## Search over biaxial strain in the (0001) plane for a target density in Si3SnC4 (P3m1)

Calculations with vdW-DF-cx in SIESTA determine at which biaxial strain in the (0001) plane the density of Si3SnC4 (P3m1) comes to 4.136 g/cm³ within 0.010 g/cm³. The available settings are limited to 0, +1, +2 and +3 %.

We start at 0 % and obtain 4.355 g/cm³. So far the result is too high. From physics, stretching a crystal usually lowers its density. This points to +2 %, and the run gives 4.205 g/cm³.

A straight line through the last two runs reaches the target at about +2.9 %. The nearest available setting is +3 %, which gives 4.133 g/cm³. This lies within the tolerance of the target, and the search ends here.

The next table records the complete sequence of runs described in this section, in the order in which we made them.

| strain (%) | density (g/cm³) |
|---|---|
| 0 | 4.355 |
| 2 | 4.205 |
| 3 | 4.133 |